A target mean nearest-neighbour distance of 2.8261 Å for AuPdSn8 (C222), within 0.0010 Å, is approached by varying the biaxial strain in the (010) plane, with each run computed using rSCAN in VASP. The accessible settings were limited to -1.6, -0.8, 0, +0.8 and +1.6 %, and no intermediate values were considered.

The first run, at 0 %, gives 2.8103 Å.

The current value was too low. Given that stretching a crystal usually moves its atoms apart, a run at +1.6 % was carried out, and 2.8256 Å was found.

The result falls within the tolerance, and the search was terminated at this point.